This search asks which of 11 crystals that contain tungsten reaches a formation energy of -0.820 eV/atom, with a tolerance of 0.010 eV/atom. The calculations use PBE+D3(BJ) in GPAW 26.7.0 and treat the candidates one by one. We already know the mean atomic mass for all candidates, and it is listed below.

```
candidate,structure,mean atomic mass (u)
NbWSeS3,C2/m,75.3
NbW2MoS8,P-6m2,67.8
NbW3Se4S4,Cm,90.7
WBiBr,P-6m2,157.6
W4Se5S3,P3m1,102.2
W2TeS3,P-6m2,98.6
TiWMoS6,Cm,57.8
TaWSe4,P-6m2,113.4
TiWMo2Se8,P-6m2,87.9
V2ReWS8,P-6m2,60.7
W4SeS7,Cm,86.6
```

We can let earlier results guide the search. Among crystals that contain tungsten, those with a higher mean atomic mass have mostly also shown a higher formation energy.

To get started, we calculate W4Se5S3 and obtain -0.703 eV/atom. This is too high, so we next try a crystal with a lower mean atomic mass: W2TeS3, whose mean atomic mass is 98.6 u. It gives -0.689 eV/atom. The result for W2TeS3 has moved away from the target, against our rule of thumb, which shows that the mean atomic mass is not all that matters. We continue the search from here. To bring the value down toward the target, we pick a crystal with a lower mean atomic mass, namely NbW3Se4S4 with 90.7 u. It yields -0.822 eV/atom. This crystal therefore meets the target of -0.820 eV/atom within the tolerance, and the search stops after three runs.